Task: among 11 crystals of space group R3m, find one with a minimum optical phonon frequency of 51 cm⁻¹, within 3 cm⁻¹. Method: PBE+D3(BJ). Program: the unnamed code. One candidate per run.

Earlier calculations give the bulk modulus of each candidate. The table lists them.

| candidate | bulk modulus (GPa) |
|---|---|
| GaInS2 | 31 |
| GaInSe2 | 28 |
| InSe | 27 |
| Cd2AsI | 26 |
| AgBiAsI | 46 |
| InTe | 24 |
| ReTeS | 55 |
| InS | 30 |
| MoTeSe | 53 |
| AgBiSbI | 36 |
| Cd2PCl | 33 |

The choice uses a trend seen before in crystals of space group R3m. Crystals of this kind with a higher bulk modulus mostly have a higher minimum optical phonon frequency.

The first candidate, InS, gives 45 cm⁻¹. The result is too low. Next is a crystal with a higher bulk modulus: Cd2PCl, with 33 GPa. It gives 33 cm⁻¹. This step went away from the target, although the rule of thumb said otherwise. So the bulk modulus does not explain everything. Cd2PCl is set aside, and the search continues. With the result below the target, we turned to AgBiAsI, whose bulk modulus of 46 GPa is higher, and found 53 cm⁻¹. It meets the target of 51 cm⁻¹ within the tolerance. The search stops after three runs.